**A target formation energy among crystals that contain cadmium**

Among 9 crystals that contain cadmium, which one has a formation energy of -2.1920 eV/atom? The tolerance is 0.0300 eV/atom. Candidates are calculated one after another with PBEsol in VASP 6.6.1.

Below, the candidates are listed with their known mean atomic mass.

```
candidate     structure  mean atomic mass (u)
ZrCd2SiO6         Fm-3m                 44.01
Zn2Cd2TeSe3        P3m1                 90.01
CdGeAs4O2         P-6m2                 64.59
Zn2Cd4Te3Se3       P3m1                100.01
MgCd4S5             I-4                 63.42
Tl2CdSnSb4           Cm                140.87
Ga2CdSiAs4        I-42m                 72.45
CdPd2          P6_3/mmc                108.42
AlCdIr4B4          C2/m                 95.15
```

Within crystals that contain cadmium, the mean atomic masses and formation energies from earlier results mostly rise together. A higher mean atomic mass thus points to a higher formation energy. This guides which candidate is tried next.

The calculation for Tl2CdSnSb4 comes first. It yields 0.0980 eV/atom. Too high, so we move to a lower mean atomic mass. The candidate is ZrCd2SiO6, at 44.01 u. The calculation yields -2.1714 eV/atom. This crystal fulfils the target of -2.1920 eV/atom. The search is complete.